## Selection from crystals that contain magnesium for a given effective hole mass

Which of 12 crystals that contain magnesium has an effective hole mass of 0.7 mₑ, within 0.1 mₑ? Effective hole mass is calculated one candidate at a time with LDA in Quantum ESPRESSO 7.5. Each candidate already has a calculated band gap, listed below.

```
candidate	structure	band gap (eV)
CaMg3O8	R-3	3.228
SrMg2Sb2	P-3m1	0.832
Mg2SiGeAs4	I-4	1.062
MgZnSe2	Pmc2_1	1.821
LiMgAs	half-Heusler	1.244
MgHgS2	R3m	0.621
Mg2Ge2SbAs2P	C2	0.673
MgSiAs2	Pna2_1	1.323
Mg4ZnCdO6	P2/m	2.629
La2MgHfO6	R-3	4.448
MgTi2PbO6	I4mm	1.934
MgGeAsP	I2_12_12_1	1.159
```

Earlier results for crystals that contain magnesium show that those with a larger band gap mostly have a larger effective hole mass. This guides the choice.

SrMg2Sb2 first: 0.2 mₑ.

The result is too low, so MgTi2PbO6 follows, its band gap larger at 1.934 eV. Result 0.7 mₑ.

This is the crystal sought, found after two runs.